**Locating the biaxial strain in the (001) plane at which Hf3W4Si5 (Cm) attains a prescribed in-plane stress**

Calculations with PBE in Quantum ESPRESSO 7.5 are used to determine the biaxial strain in the (001) plane at which Hf3W4Si5 (Cm) attains an in-plane stress of 3.04 GPa, to within 0.40 GPa. The search is confined to the settings -1.5, -0.75, +0.75 and +1.5 %, since these are the only ones at which a run can be made.

Starting at +1.5 %, one obtains 3.76 GPa.

It is known that more stretching needs more tensile stress. With the current value too high, this fixes the side on which the search must continue, and the run with +0.75 % returned 1.95 GPa. Between +0.75 % and +1.5 % there is no further setting to try, and neither of them brings the result within the tolerance of the target. The closest approach is that of +1.5 %, which gives 3.76 GPa. If the result varied linearly between the two, it would reach 3.04 GPa at about +1.20 %.